Question: for which pressure is the lattice parameter c of Zr3Fe4Sb2 (P-62m) equal to 3.906 Å, within 0.002 Å? I settle it with calculations at the PBEsol level in GPAW. I can only carry out calculations at 0, 1.5, 3, 4.5 and 6 GPa and at no other setting.

At 0 GPa I obtain 3.938 Å.
The result is too high. I know that pressure usually shortens the lattice parameters, so the next setting is 1.5 GPa. It gives 3.927 Å.
A linear estimate from the last two runs puts the target at about 4.4 GPa. I use the nearest setting, 4.5 GPa, and obtain 3.907 Å.
With this I have met the target of 3.906 Å after three runs.